Task: find the pressure at which the mean nearest-neighbour distance of MgZnIN (R3m) reaches 2.3905 Å, within 0.0050 Å. Each trial is a MACE-MPA-0 calculation in MACE 0.3.16. The settings that can be run are 0, 4, 8, 12 and 16 GPa, and nothing in between.

At 0 GPa, the first run gives 2.4267 Å. So far the result is too high, and it is known that pressure usually brings the atoms closer together. The search therefore continues with 4 GPa and obtains 2.3925 Å. Since this is within the tolerance, no further runs are needed. In total the search took two runs.